**Worked example: which biaxial strain in the (0001) plane yields the wanted volume per atom for WS2 (P6_3/mmc)**

The volume per atom of WS2 (P6_3/mmc) depends on the biaxial strain in the (0001) plane. We look for the biaxial strain in the (0001) plane at which it equals 17.784 Å³, within 0.050 Å³. All runs use PBE+D3(BJ) in VASP. The allowed settings are 0, +1.2, +2.4 and +3.6 %, and no others.

We begin at 0 %. The result is 17.413 Å³.

Physics helps here: stretching a crystal usually gives it more volume. The current value is too low. So we move to +2.4 %. Its result is 18.122 Å³.

From the last two points, a straight line predicts the target at roughly +1.3 %. We choose +1.2 %, which is closest. The result is 17.766 Å³.

This is within the tolerance. The search ends here.